Goal for GaP (zinc blende): find the share of P replaced by As that gives a Debye temperature of 367 K, to within 5 K. Runs are done in CP2K 2026.2 at the LDA level. Runs can be done only at 0, 25, 50, 75 and 100 %.

Beginning with 100 %, the value comes out at 343 K. First run used the outermost setting, and the value was too low. That leaves settings on one side only. Next: 75 %, which gives 364 K. This meets the target of 367 K. Search ends.